### Which crystal fits? A target longitudinal speed of sound among crystals that contain gallium

There are 12 crystals that contain gallium to choose from. We look for one with a longitudinal speed of sound of 3.2 km/s, within 0.2 km/s. The longitudinal speed of sound is calculated with r2SCAN in the unnamed code, one candidate at a time.

The table below lists the candidates with their known mean atomic mass.

\begin{tabular}{lrr}
\hline
candidate & structure & mean atomic mass (u) \\
\hline
GaIn3O6 & R-3 & 51 \\
Ga2SbP & P-4m2 & 73 \\
Ga2Pt & antifluorite & 112 \\
AlGa2InO6 & R3 & 38 \\
AlGaIn2O6 & Pm & 42 \\
Al3Ga2InN6 & P31m & 35 \\
Ga2Au & antifluorite & 112 \\
Ga6SbAs2P3 & C2 & 65 \\
GaInTe3 & R32 & 113 \\
Al3Ga2InP6 & P31m & 43 \\
LuGaO3 & P6\_3cm & 59 \\
GaIn2Sb3 & P3m1 & 111 \\
\hline
\end{tabular}

The choice is guided by earlier results for crystals that contain gallium. In those, the mean atomic mass and the longitudinal speed of sound mostly move in opposite directions. A higher mean atomic mass therefore points to a lower longitudinal speed of sound. First comes GaIn3O6. The calculated longitudinal speed of sound is 5.9 km/s. The result is above the target. The next candidate should have a higher mean atomic mass. We take GaIn2Sb3, whose mean atomic mass is 111 u. It gives 3.8 km/s. Too high. We move to a higher mean atomic mass and choose GaInTe3 (113 u). The result is 3.1 km/s. This crystal meets the tolerance. The search ends after three runs.